Using MEAM in LAMMPS 22 Jul 2025, we look for the biaxial strain in the (10-10) plane that brings the volume per atom of CoCu (WC type) to 11.703 Å³, with a tolerance of 0.010 Å³. The available settings are limited to 0, +0.75, +1.5 and +2.25 %.

Starting at 0 %, the result is 11.612 Å³.

Our current value is too low, and stretching a crystal usually gives it more volume. The search therefore moves to +0.75 %, which gives 11.699 Å³.

This is close enough to the target, and no further runs are needed.